Among 13 crystals that contain aluminium, we look for a minimum direct gap of 2.350 eV, within 0.100 eV. Calculations with HSE06@PBE in GPAW 26.7.0 test the candidates one after another. All structures come from an earlier relaxation with PBE.

Known beforehand is the mean atomic mass of each candidate:

| candidate | mean atomic mass (u) |
|---|---|
| Al2GaInSb4 (P-42m) | 90.69 |
| GaAlN2 (P4/mmm) | 31.18 |
| Al5GaSb4AsP (Pm) | 66.46 |
| AlIn3Cd2O8 (R-3m) | 51.73 |
| Al3GaIn2P2N4 (P1) | 41.52 |
| Al3GaAs2P2 (Pmm2) | 45.31 |
| AlGaBi2O6 (R-3) | 61.07 |
| AlAuMo2O8 (P2) | 45.32 |
| AlGa5As2P4 (P3m1) | 54.11 |
| GaAlP2 (Cm) | 39.66 |
| Al5InWO12 (P1) | 32.92 |
| Al5SbP4 (Imm2) | 38.06 |
| GaAlN2 (R-3m) | 31.18 |

For crystals that contain aluminium, earlier results help. When the mean atomic mass is higher, the minimum direct gap is mostly smaller. The choice follows this trend.

The first candidate is GaAlN2 (P4/mmm). Its minimum direct gap comes out at 3.165 eV. Too high. We move to a higher mean atomic mass and pick Al3GaIn2P2N4 (41.52 u). The result is 2.377 eV. The result matches 2.350 eV within the tolerance. The search among the crystals stops here.